A search among crystals of four elements for a chosen maximum zone-centre phonon frequency without LO shift

The question was which of 11 crystals of four elements had a maximum zone-centre phonon frequency without LO shift of 426 cm⁻¹, within 20 cm⁻¹. The maximum zone-centre phonon frequency without LO shift was calculated for one candidate at a time with PET-MAD-S 1.6 in UPET. The table below lists the volume per atom of the candidates, as obtained in earlier calculations.

| candidate | volume per atom (Å³) |
|---|---|
| Ga3AgAs2Te2 (P-4m2) | 26.6 |
| Hf2Ti2SeS7 (Cm) | 21.7 |
| V3Au2TeS6 (P-62m) | 17.5 |
| Nb2Al2CN3 (Cmmm) | 9.9 |
| Y2ScInN4 (R3m) | 13.3 |
| MgHg2Te2Se (P3m1) | 32.8 |
| MgCd2HgSe4 (Cm) | 28.4 |
| Ba2ZrTiO6 (P4mm) | 13.9 |
| Sn4PbTe4Se (I4mm) | 32.2 |
| Al4SbAsP2 (Cm) | 23.2 |
| AlCuMo2S8 (P2) | 18.3 |

In selecting candidates, I relied on the trend found earlier for crystals of four elements: those with a larger volume per atom mostly showed a lower maximum zone-centre phonon frequency without LO shift.

The calculation for Sn4PbTe4Se, the first candidate, gave 127 cm⁻¹. This was too low, so a crystal with a smaller volume per atom was tried next: Hf2Ti2SeS7, with a volume per atom of 21.7 Å³. It gave 362 cm⁻¹. Based on a linear estimate from the last two results, the target corresponded to a volume per atom of about 18.8 Å³. Next came AlCuMo2S8, the nearest remaining candidate (18.3 Å³), which gave 440 cm⁻¹. This was the crystal that had been sought, and the search ended there.